This search aimed to find, among 8 crystals of space group R-3m, one whose elastic constant C44 came within 6.00 GPa of 39.95 GPa. Each candidate was calculated in turn with PET-MAD-S 1.6 using UPET 0.3.1. The table below lists the mean nearest-neighbour distance of the candidates, as obtained in earlier calculations.

| candidate | mean nearest-neighbour distance (Å) |
|---|---|
| Zr2HfTa2N5 | 2.2328 |
| CdPbTe2 | 3.1135 |
| Pb6As3P | 2.9540 |
| HfZn2AuPd4 | 2.6850 |
| Sc3In2N5 | 2.2599 |
| Sc2GeTe | 2.7960 |
| Zr2Ti2CN3 | 2.2066 |
| MoSn3S8 | 2.4955 |

Among crystals of space group R-3m, earlier results had shown that a larger mean nearest-neighbour distance was mostly accompanied by a lower elastic constant C44. I used this to choose the next candidate. The search began with Sc3In2N5, which gave 99.84 GPa. To bring the value down, the search moved to a larger mean nearest-neighbour distance: Sc2GeTe, with 2.7960 Å, gave 53.15 GPa. A straight line through the last two results gave about 2.9476 Å for the mean nearest-neighbour distance at the target. The candidate left closest to this was Pb6As3P, at 2.9540 Å, and it gave 5.77 GPa. The search ended without a match. Based on the results and the rule that guided the search, the wanted crystal should have had a mean nearest-neighbour distance between 2.7960 Å and 2.9540 Å, but none of the untried candidates fell in that range. The closest result was that of Sc2GeTe, at 53.15 GPa.